Find the share of Te replaced by Se that brings the band gap of Ga2TeS (single layer) to 1.780 eV within 0.050 eV. Calculations use PBEsol in GPAW with local orbitals. The crystal structures had previously been relaxed with r2SCAN. Calculations can only be run at the following settings: 0, 33.3, 66.7 and 100 %.

A first calculation at 0 % yields 1.060 eV.
Since the first run was already at an end of the range and came out too low, all remaining settings lie on one side. 33.3 % is next and gives 1.518 eV.
Linearly, the target would lie at about 52 %. The closest setting available is 66.7 %. It gives 1.807 eV.
This falls within the tolerance, which ends the search.